HfC (rock salt): finding the right share of C replaced by N for a target volume per atom

Task: tune the share of C replaced by N until HfC (rock salt) has a volume per atom of 12.029 Å³, within 0.040 Å³. All runs are PBEsol in Quantum ESPRESSO. The available settings are limited to 0, 25, 50, 75 and 100 %, and the answer must be sought among these.

At 50 % the first run comes out at 11.804 Å³.

That falls short, but one run isn't enough to pick a direction. At 25 % we get 12.025 Å³.

Close enough to 12.029 Å³, so we're done.